**Screening crystals of space group P3m1 by c-axis lattice thermal conductivity at 300 K**

Task: which of 13 crystals of space group P3m1 has a c-axis lattice thermal conductivity at 300 K of 15.50 W/(m K), within 1.00 W/(m K)? We calculate the c-axis lattice thermal conductivity at 300 K with PBEsol in the unnamed code, one candidate at a time. Here is the Debye temperature for each candidate, taken from earlier calculations.

| candidate | elastic Debye temperature (K) |
|---|---|
| Al6SbAs4P | 368.3 |
| In6Sb2AsP3 | 231.9 |
| Si11Ge | 584.2 |
| Cd4Te2SeS | 171.8 |
| Cd2HgS3 | 197.2 |
| Zn6Te3Se2S | 248.5 |
| Cd3HgTe2Se2 | 157.0 |
| Al5GaN6 | 837.8 |
| Ga3SbAsP | 317.2 |
| GaB2SbAs2 | 442.5 |
| Zn3Te2S | 249.7 |
| Si5Sn | 443.7 |
| Pb3TeSeS | 204.1 |

This rule holds for crystals of space group P3m1 in earlier results: if the Debye temperature is higher, the c-axis lattice thermal conductivity at 300 K is mostly higher too. It guides the search. The search begins with Zn3Te2S, which gives 7.77 W/(m K). The result is too low. Next comes a crystal with a higher Debye temperature. We take Ga3SbAsP (317.2 K) and get 15.49 W/(m K). So this crystal is the one we wanted. We stop.